# Which share of As replaced by P gives GaAlAs2 (P-4m2) the longitudinal speed of sound I want

I wanted the share of As replaced by P at which GaAlAs2 (P-4m2) has a longitudinal speed of sound of 5.50 km/s, to within 0.08 km/s. To find it, I ran PET-OMat-S in UPET. Runs are possible at 0, 25, 50, 75 and 100 % and at no other settings.

I started at 50 %, which gives 5.82 km/s. That is too high, and one run does not show which way to go, so I tried 0 %. It gives 5.18 km/s. From a linear estimate over the last two runs, the target should be near 25 %. The nearest setting I can use is 25 %: 5.48 km/s. This lies within the tolerance, which ends the search after three runs.